## Finding the thickness of a film with (110) faces that gives CaB6 (Pm-3m) a chosen mean nearest-neighbour distance

For CaB6 (Pm-3m), I searched for the thickness of a film with (110) faces that gives a mean nearest-neighbour distance of 1.842 Å within 0.001 Å, using calculations with PET-MAD-S 1.6 in UPET. Runs were possible only at 5.8, 8.8, 11.7 and 14.6 Å, so I had to choose from these values.

At 14.6 Å, where I began, the value came out as 1.846 Å. The starting setting was already at the limit of the range, and the value was too high, so only one direction was left to search. The run with 11.7 Å gave 1.842 Å. Since this lies within the tolerance, I took it as the final result and stopped.